### Finding a crystal with the wanted maximum gap near the Fermi level among gallium-doped crystals

Using PBE in the unnamed plane-wave code, I went through 12 gallium-doped crystals one at a time to find one with a maximum gap near the Fermi level of 3.822 eV, allowing 0.100 eV.

The distance to the site's neighbours of each candidate was already known from earlier calculations:

\begin{tabular}{lrrr}
\hline
candidate & crystal structure & defect & mean distance to neighbours (Å) \\
\hline
Mg2SiSnO6 & R3 & Ga-doped, cell of 40 atoms & 2.0294 \\
Mg3Zn5O8 & Cm & Ga-doped, cell of 32 atoms & 1.9107 \\
SiC & P6\_3mc & Ga-doped, cell of 32 atoms & 2.0067 \\
Mg2SnO4 & Imma & Ga-doped, cell of 28 atoms & 2.0464 \\
Si3Sn & P-4m2 & Ga-doped, +1.6\% biaxial strain in the (001) plane, cell of 32 atoms & 2.4786 \\
ZrHfGe2O8 & I-4 & Ga-doped, cell of 24 atoms & 1.8786 \\
CaHgGeSe3 & P-6 & Ga-doped, cell of 36 atoms & 2.3415 \\
Zn3CdS4 & P3m1 & Ga-doped, cell of 32 atoms & 2.4527 \\
ZnCdSeS & P3m1 & Ga-doped, cell of 36 atoms & 2.5620 \\
PbSbClO2 & Cmcm & Ga-doped, cell of 30 atoms & 2.1141 \\
MgGeO3 & R-3 & Ga-doped, cell of 40 atoms & 2.1080 \\
VCr2AlO6 & R3 & Ga-doped, cell of 40 atoms & 2.0164 \\
\hline
\end{tabular}

Among gallium-doped crystals, earlier results showed distance to the site's neighbours and maximum gap near the Fermi level mostly moving in opposite directions: a larger distance to the site's neighbours usually meant a smaller maximum gap near the Fermi level. This guided the choice.

First I calculated Ga-doped PbSbClO2. Its maximum gap near the Fermi level was 1.145 eV. Too low, so I moved to a smaller distance to the site's neighbours and tried Ga-doped ZrHfGe2O8, whose distance to the site's neighbours is 1.8786 Å. The result was 3.871 eV. Since that was close enough to 3.822 eV, this crystal was the one sought.